A search was made for the strain along [001] under uniaxial stress at which the uniaxial stress of Ta2Nb4AsP5 (Cm) equals −1.0 GPa to within 0.2 GPa, using PBE as implemented in GPAW 26.7.0. Calculations are available only at -1, -0.5, +0.5 and +1 %, so the search is confined to these settings.

The value obtained at +1 %, the starting point, is 2.1 GPa.

Because more stretching needs more tensile stress, a result that is too high points to the side of the range where −0.5 % lies, and the run at that setting gave −1.0 GPa.

That result falls within the tolerance, which brought the search to an end.